We want to find the biaxial strain in the (110) plane that brings the volume per atom of K2SnBr6 (Fm-3m) to 35.10 Å³, within 0.03 Å³. The volume per atom is calculated with PBE, using the unnamed code. The available settings are limited to -1.5, -1, -0.5 and 0 %, and no runs are possible between or beyond them.

A first run at 0 % gives 35.52 Å³. So far the result is too high. It is known that stretching a crystal usually gives it more volume, and this points to −0.5 % as the next setting. That run gives 35.30 Å³.

From the last two runs, a linear estimate places the target near −0.95 %. The run at −1 %, the nearest available setting, gives 35.10 Å³. With 35.10 Å³ at −1 %, the target of 35.10 Å³ is met after three runs.

A complete record of the runs, kept in the order in which they were made, is given below.

```json
[
  {"strain (%)": 0, "volume per atom (Å³)": 35.52},
  {"strain (%)": -0.5, "volume per atom (Å³)": 35.30},
  {"strain (%)": -1, "volume per atom (Å³)": 35.10}
]
```